The aim here is to find the biaxial strain in the (0001) plane for which WMoTe2Se2 (P3m1) has a mean nearest-neighbour distance of 2.597 Å, within 0.001 Å, using PBE+D3(BJ) calculations in GPAW. Runs are limited to -1.5, -1, -0.5 and 0 %, and no intermediate settings are available.

A first calculation is made at -0.5 % and gives 2.594 Å.

Physically, stretching a crystal usually moves its atoms apart. As the value so far is too low, the next run was made with 0 %, which yields 2.597 Å. The deviation from the target is now within the tolerance. In all, two runs were made.